The aim was to find the pressure at which the mean nearest-neighbour distance of Cu5Br4F (I4/mmm) reached 2.317 Å, within 0.005 Å. Calculations with WC in SIESTA 5.4.2 were used. Runs were possible only at 0, 3, 6 and 9 GPa.

The first run, at 9 GPa, gave 2.258 Å.

The last value came out too low. As pressure usually brings the atoms closer together, the appropriate side was clear, and 6 GPa produced 2.283 Å.

A straight line through the two latest runs gave about 1.9 GPa for the target, so the next run was at 3 GPa, the closest available. It gave 2.314 Å.

This was within the tolerance, and the search for 2.317 Å ended after three runs.